Biaxial strain in the (001) plane as a control on the in-plane stress of HfTiSi2Ge2 (F222)

The task was to find the biaxial strain in the (001) plane that brought the in-plane stress of HfTiSi2Ge2 (F222) to 5.33 GPa, within 0.60 GPa. Calculations were done with PBE in CP2K. The available runs covered -2.4, -1.2, +1.2 and +2.4 % and no other settings.

The search began at -2.4 %, with a result of -7.21 GPa. Because more stretching needs more tensile stress, and the value so far was too low, we moved to -1.2 %. It gave -3.28 GPa. From a straight line through the last two points, the target lay at about +1.4 %. The run at +1.2 %, the nearest setting, gave 2.73 GPa. A straight line through the last two runs reached the target at about +2.2 %. The nearest available setting was +2.4 %, which gave 5.03 GPa. This met the target of 5.33 GPa within the tolerance after four runs in total.

The following table records each run in the sequence in which it was performed.

```
strain (%)  in-plane stress (GPa)
-2.4                        -7.21
-1.2                        -3.28
1.2                          2.73
2.4                          5.03
```